Locating the biaxial strain in the (001) plane that yields a desired mean nearest-neighbour distance for AlInAs2 (P-4m2)

Using ABINIT 10.8.3 with PBE, we search for the biaxial strain in the (001) plane that brings the mean nearest-neighbour distance of AlInAs2 (P-4m2) to 2.5585 Å within 0.0010 Å. No setting other than -1, 0, +1 and +2 % can be sampled.

At 0 %, the initial calculation yields 2.5403 Å.

+2 % is chosen next because the value is too low and stretching a crystal usually moves its atoms apart. This run gives 2.5581 Å. No further adjustment is required, as this result meets the tolerance.